This page tracks a search through 15 crystals of three elements for a volume per atom of 6.91 Å³ within 0.80 Å³, with each candidate calculated separately in the unnamed plane-wave code at the PBEsol+D3(BJ)-ATM level.

Each candidate's mean atomic mass is known in advance, as shown in the following table.

```
candidate         mean atomic mass (u)
BaTiO3 (Amm2)                    46.64
CuScO2 (R-3m)                    35.12
YAlO3 (I4/mcm)                   32.78
LaCuO2 (R-3m)                    58.61
In4SbP3 (P-43m)                  84.25
Ga3AlN4 (P-43m)                  36.52
TiReS4 (P-6m2)                   60.39
ZrGeO4 (I-4m2)                   37.98
In3AsP2 (P3m1)                   80.22
SiCO4 (Cmmm)                     17.35
Mg2AlTl (F-43m)                  69.99
LiAlO2 (R-3m)                    16.48
LiHO (P4/nmm)                     7.98
Hf4Se3S5 (Cm)                    92.60
CaMg2Bi2 (P-3m1)                101.33
```

The choice is guided by a pattern seen in earlier results for crystals of three elements: a higher mean atomic mass mostly comes with a larger volume per atom. For TiReS4, the first candidate, the calculation yields 16.71 Å³. Because the result is too high, we choose SiCO4 next, whose mean atomic mass of 17.35 u is lower. Its value is 7.35 Å³. This crystal meets the tolerance, and the search closes after two runs.